Which biaxial strain in the (110) plane gives Zr3TiO8 (I-42m) a density of 5.723 g/cm³? A result within 0.008 g/cm³ counts as a hit. Runs are made with PBEsol in VASP 6.6.1. The calculations can be done only at -2, -1, 0, +1 and +2 %.

We start at 0 %. The result is 5.694 g/cm³. Our value is too low. It is known that stretching a crystal usually lowers its density. This points to -1 % as the next setting. With -1 %, the value is 5.729 g/cm³. The value lies within the tolerance. We stop after two runs. By interpolation between the runs, the value 5.723 g/cm³ lies at about -0.83 %.